### Target density in crystals that contain nitrogen

Which of 10 crystals that contain nitrogen has a density of 5.4 g/cm³, within 0.3 g/cm³? The density is calculated with PET-MAD-S 1.6 in UPET, one candidate at a time. Known values of mean atomic mass for all candidates:

\begin{tabular}{lr}
\hline
candidate & mean atomic mass (u) \\
\hline
Sc3AlN4 (P2\_1/m) & 27.23 \\
AlGa5N6 (Cm) & 38.30 \\
Zr3HfNb4N8 (P-6m2) & 58.49 \\
Sc2AgSnN4 (P-6m2) & 46.56 \\
WMoN2 (Pnnm) & 76.95 \\
SrTaNO2 (I4/mcm) & 62.91 \\
Au4BrN (I-4m2) & 146.97 \\
TiNb4C2N3 (R-3m) & 48.55 \\
Ga3AsN2 (Cmc2\_1) & 52.02 \\
Si3Pb3N8 (R3) & 58.42 \\
\hline
\end{tabular}

Within crystals that contain nitrogen, earlier results link a higher mean atomic mass to a higher density in most cases. Candidates are chosen with this in mind. The first candidate is Sc3AlN4, with a density of 4.3 g/cm³. The result falls short of the target. Moving to a higher mean atomic mass, we take AlGa5N6 (38.30 u), which gives 5.7 g/cm³. This is the crystal the search was looking for.